### Selecting from crystals of the CsCl type by elastic constant C11

Exercise: which of 12 crystals of the CsCl type has an elastic constant C11 of 125.89 GPa, within 10.00 GPa? The elastic constant C11 is calculated one candidate at a time with LDA in Quantum ESPRESSO.

Values of volume per atom for the candidates, known from earlier calculations, are given in the table.

| candidate | volume per atom (Å³) |
|---|---|
| AlRu | 12.895 |
| AlCo | 10.907 |
| VRu | 12.808 |
| AlPd | 13.739 |
| TiTc | 14.076 |
| KCl | 23.847 |
| LaCd | 27.782 |
| TiRe | 14.309 |
| YZn | 20.897 |
| MgAu | 16.640 |
| TiMo | 14.860 |
| AlNi | 11.369 |

Among crystals of the CsCl type, a larger volume per atom mostly goes with a lower elastic constant C11, according to earlier results. The search uses this rule.

1. The first candidate is TiMo. Its elastic constant C11 comes out as 255.88 GPa.
2. The result exceeds the target. We therefore choose YZn, whose volume per atom is larger (20.897 Å³), and obtain 103.51 GPa.
3. This is too low, so a crystal with a smaller volume per atom is tried next: MgAu, whose volume per atom is 16.640 Å³. It gives 121.84 GPa.

This is the required crystal. The search took three runs.